Searching crystals of space group P3m1 that contain arsenic for a given volume per atom

So we have 10 crystals of space group P3m1 that contain arsenic to pick from. Target volume per atom: 25.8 Å³, tolerance 0.3 Å³. Calculations are PET-OMat-S in UPET, one crystal at a time.

First, the mean atomic mass. We already have it for all of them:

```
candidate     mean atomic mass (u)
In6SbAsP2N2                   81.3
Al4Ga4Sb5As3                  76.3
ScAlIn4As5N                   76.7
Ga6Sb3As2P                    80.4
Y2AsN                         66.7
AlIn5As3P3                    76.6
La2AsN                        91.7
Al3Ga3As2N4                   41.3
Ga2InAs3                      79.8
AlIn5As3N3                    72.3
```

In crystals of space group P3m1 that contain arsenic, earlier results link the two. A higher mean atomic mass mostly means a larger volume per atom. We let that steer the choice.

We start with Ga6Sb3As2P. Its volume per atom comes out at 26.3 Å³. Too high. So next we want a lower mean atomic mass. That's Ga2InAs3, at 79.8 u. It gives 25.8 Å³. That matches 25.8 Å³. This is the one. It took two runs.